At which share of Si replaced by Ge does the lattice parameter a of Si2Sn (Cm) reach 18.241 Å, within 0.020 Å? Calculations with GFN1-xTB in tblite are used to find it. Only the settings 0, 12.5, 62.5, 75 and 100 % are available for runs.

Run 1, at 75 %: 18.290 Å.

Since one run cannot show the direction, and the value is above the target, the next run is at 62.5 %. It yields 18.233 Å.

That meets the target of 18.241 Å. Search complete.